The search runs over 12 crystals of space group R3m. The target band gap is 2.5 eV, within 0.2 eV. One candidate at a time gets a G0W0@PBE calculation in VASP 6.6.1. The structures were relaxed beforehand. That was done with LDA.

The mean atomic mass is available for all candidates. Here are the values:

```json
[
  {"candidate": "K2TaNbO6", "mean atomic mass (u)": 44.8},
  {"candidate": "Sc3PO7", "mean atomic mass (u)": 25.3},
  {"candidate": "MgZnTe2", "mean atomic mass (u)": 86.2},
  {"candidate": "NaYAsBr", "mean atomic mass (u)": 66.7},
  {"candidate": "Ga3PO7", "mean atomic mass (u)": 32.0},
  {"candidate": "GeTe", "mean atomic mass (u)": 100.1},
  {"candidate": "Zn3CdSe3S", "mean atomic mass (u)": 72.2},
  {"candidate": "Be3CdSe3S", "mean atomic mass (u)": 51.1},
  {"candidate": "ZrHfNi2Sn2", "mean atomic mass (u)": 104.1},
  {"candidate": "Al3In2As5", "mean atomic mass (u)": 68.5},
  {"candidate": "CaSnO3", "mean atomic mass (u)": 41.4},
  {"candidate": "Al2AsP", "mean atomic mass (u)": 40.0}
]
```

Earlier results for crystals of space group R3m show a trend. Those with a higher mean atomic mass mostly have a smaller band gap. We use this to guide the choice.

Take Sc3PO7 first. It gives 7.5 eV. That is too high. So we want a crystal whose mean atomic mass is higher. We take MgZnTe2, with a mean atomic mass of 86.2 u. It gives 2.5 eV. That is close enough to the target. This crystal is the one, and it took two runs to find.